Of 10 crystals that contain zinc, one with an effective electron mass of 0.27 mₑ, within 0.01 mₑ, is sought. Each candidate is calculated in turn with PBEsol in VASP. The table lists the band gap of each candidate as obtained in earlier calculations.

```
candidate          band gap (eV)
MgZnCd2Te4 (Amm2)           0.96
CaZnSnSe4 (Aem2)            1.12
RbKZn2F6 (P4/mmm)           3.64
CsZnAs (P-6m2)              0.34
Zn3Be2TeS4 (R3m)            1.38
MgZn4S3O2 (Imm2)            0.78
CaMg2ZnCd2O6 (Cm)           1.23
Zn4Te3Se (P-4m2)            1.06
ZnCd3Se2S2 (Pmm2)           0.77
ZnCuAgSiS4 (I-4)            1.11
```

The choice is guided by earlier results for crystals that contain zinc, in which those with a larger band gap mostly also have a larger effective electron mass.

1. First, Zn4Te3Se. Result: 0.08 mₑ.
2. Below the target, so the choice moves to a larger band gap. RbKZn2F6 (3.64 eV) gives 0.43 mₑ.
3. Above the target, so the choice moves to a smaller band gap. Zn3Be2TeS4 (1.38 eV) gives 0.21 mₑ.

After three runs, the search ends without a match. The results and the search rule place the required band gap between 1.38 eV and 3.64 eV, and none of the untried candidates falls in that range. The nearest value obtained is Zn3Be2TeS4's, 0.21 mₑ.